Question: which of 12 films that contain arsenic has an electron affinity of 3.48 eV, within 0.03 eV? The electron affinity is calculated for one candidate at a time, with HSEsol in VASP. Before these calculations, all structures had been relaxed using PBE.

From previous calculations, the band gap of each candidate is listed below.

| candidate | crystal structure | film | band gap (eV) |
|---|---|---|---|
| AlAs(110) | zinc blende | 8.1 Å | 1.80 |
| AlIn2As2P(11-20) | P3m1 | 8.4 Å | 1.86 |
| GaInSbAs(010) | Pmm2 | 11.0 Å | 0.73 |
| Al2AsP(11-20) | R3m | 11.9 Å | 1.75 |
| GaInAs2(11-20) | R3m | 8.4 Å | 1.52 |
| Al5SbAs3P(010) | Imm2 | 8.2 Å | 1.43 |
| In2AsP(11-20) | R3m | 8.6 Å | 1.60 |
| In3SbAsP(11-20) | P3m1 | 4.4 Å | 2.03 |
| ZnSnAs2(11-20) | P3m1 | 8.4 Å | 1.01 |
| Lu2Sc2BiSb2As(11-20) | – | 9 Å, As at the surface | 0.55 |
| Al2InAs3(010) | Imm2 | 6.2 Å | 0.75 |
| In2SbAs(11-20) | P3m1 | 4.5 Å | 2.15 |

Earlier results for films that contain arsenic show that those with a larger band gap mostly have a smaller electron affinity. This guides the choice.

Run 1 is AlIn2As2P(11-20). Result: 3.80 eV. The result is above target. Next comes In2SbAs(11-20), whose band gap is larger at 2.15 eV, and it gives 3.46 eV. This is the crystal that was looked for, so the search stops here.